This entry seeks a crystal with a formation energy of −0.22 eV/atom, within 0.01 eV/atom, among 9 crystals of space group Pm that contain selenium. Each candidate is calculated in turn with PBE, using GPAW.

For all candidates the mean atomic mass is available in advance:

| candidate | mean atomic mass (u) |
|---|---|
| ZnCd2NiSe4 | 83.1 |
| Na2Ga2SeS3 | 45.1 |
| Mg4Te2SeS | 57.9 |
| Bi2Sb2Te3Se3 | 128.1 |
| Sn2Pb2TeSeS2 | 115.3 |
| BiSbTe2Se | 133.0 |
| Cd5HgTe2SeS3 | 99.4 |
| BiSb3Te4Se2 | 124.3 |
| ZnCu3Se3S | 65.6 |

Within crystals of space group Pm that contain selenium, earlier work shows that a higher formation energy is mostly found together with a higher mean atomic mass, and candidates are chosen accordingly.

The search begins with Bi2Sb2Te3Se3, which gives −0.24 eV/atom.

The result falls short of the target. The next candidate is therefore BiSbTe2Se, whose mean atomic mass is higher at 133.0 u, and it yields −0.22 eV/atom.

That result is within the tolerance, and this crystal is therefore the one sought.